### Which strain along [001] under uniaxial stress sets the volume per atom of KZnF3 (cubic perovskite) to a given value

The aim is the strain along [001] under uniaxial stress at which KZnF3 (cubic perovskite) has a volume per atom of 13.89 Å³ (tolerance 0.01 Å³). Runs were done with PBE in GPAW 26.7.0. There are no runs outside -2.25, -1.5, -0.75 and 0 %, so intermediate settings cannot be checked.

Starting at -1.5 % gives 13.93 Å³. The last value is too high, and stretching a crystal usually gives it more volume. The next setting is therefore -2.25 %, with a result of 13.89 Å³. The target was 13.89 Å³, and this result is within the tolerance, which ends the search.